## The strain along [001] under uniaxial stress at which TaAl3 (I4/mmm) reaches the target minimum optical phonon frequency

For TaAl3 (I4/mmm), the minimum optical phonon frequency is to be brought to 156.5 cm⁻¹, within 0.7 cm⁻¹, by varying the strain along [001] under uniaxial stress. Calculations with vdW-DF-C09 in SIESTA 5.4.2 supply the values. Calculations are available only at -2, -1, 0, +1 and +2 %.

Starting at -1 %, the calculation returns 164.0 cm⁻¹. The value is above the target, but the direction of change is not yet known. At -2 %, a second run gives 165.1 cm⁻¹.

As the previous step went in the wrong direction, the next run is made on the other side, at 0 %. It gives 163.5 cm⁻¹. The target has not yet been reached in this direction, so +1 %, further along, is tried next and gives 156.7 cm⁻¹. This is within the tolerance, and the search ends.

For reference, the runs are tabulated below in the sequence in which they were carried out.

| strain (%) | min. optical phonon at Γ (cm⁻¹) |
|---|---|
| -1 | 164.0 |
| -2 | 165.1 |
| 0 | 163.5 |
| 1 | 156.7 |